**Screening crystals that contain nitrogen for a target density of states near the Fermi level**

Among 12 crystals that contain nitrogen, we look for a density of states near the Fermi level of 0.516 states/eV per atom, allowing 0.020 states/eV per atom. Candidates are calculated one after another with LDA in SIESTA. All structures had been relaxed with PBE+D3(BJ) before these calculations.

Each candidate's mean atomic mass is already available, as shown below.

```
candidate,mean atomic mass (u)
ScB3N4 (Imm2),16.68
LiVBrN (P-6m2),37.95
TaMoN2Cl2 (P-6m2),62.64
B3SbN4 (Pmm2),26.28
WMoBr2N2 (P-6m2),77.94
AlB3P2N2 (P3m1),18.67
InB3P2N2 (P3m1),29.65
InBPN (P3m1),42.65
InB3N4 (Pmm2),25.41
Al2B2AsN3 (R3m),24.07
B4AsN3 (Imm2),20.02
Al4As2PN (Pmm2),37.84
```

Since earlier results for crystals that contain nitrogen mostly pair a higher mean atomic mass with a higher density of states near the Fermi level, we choose candidates accordingly.

Our first calculation, for Al4As2PN, yields 0.208 states/eV per atom. Since the value falls short, we try TaMoN2Cl2, whose mean atomic mass is higher at 62.64 u. It gives 0.513 states/eV per atom. That matches the target of 0.516 states/eV per atom, so this is the crystal sought.